**Screening films with (100) faces that contain tellurium by ionisation energy**

The aim is to find, among 10 films with (100) faces that contain tellurium, one whose ionisation energy is 4.75 eV within 0.05 eV. Candidates are done one at a time, with PBE in CP2K. The crystal structures used here were relaxed beforehand with PBEsol.

Earlier calculations provide the band gap of every candidate. The table shows them.

| candidate | crystal structure | film | band gap (eV) |
|---|---|---|---|
| Sn2Pb3Te4Se(100) | I4mm | 8.9 Å | 0.455 |
| TaBiTe4(100) | Pmn2_1 | 3.9 Å | 1.815 |
| Hg5TeSe2S2(100) | Imm2 | 6.5 Å | 0.533 |
| Sc2TeSe2(100) | I-4m2 | 8.2 Å | 0.296 |
| CdPb3Te4(100) | C2/m | 7.3 Å | 0.253 |
| Zn2TeSe(100) | Pmn2_1 | 6.2 Å | 2.245 |
| Zn5Te4Se(100) | I-4 | 4.7 Å | 2.000 |
| Sc2GeTe2Se2(100) | Imm2 | 14.0 Å | 0.335 |
| GaInTe5(100) | I-4 | 7.9 Å | 1.278 |
| AgBiTeO(100) | P4/nmm | 4.1 Å | 0.518 |

Earlier results on films with (100) faces that contain tellurium give a trend. Where the band gap is larger, the ionisation energy is mostly higher. The choice of candidate follows it.

The first candidate is CdPb3Te4(100). Its ionisation energy comes out at 4.16 eV. The result lies below the target. Next is GaInTe5(100), with a larger band gap of 1.278 eV. It gives 4.77 eV. Its value meets the target of 4.75 eV. This is the crystal that was looked for.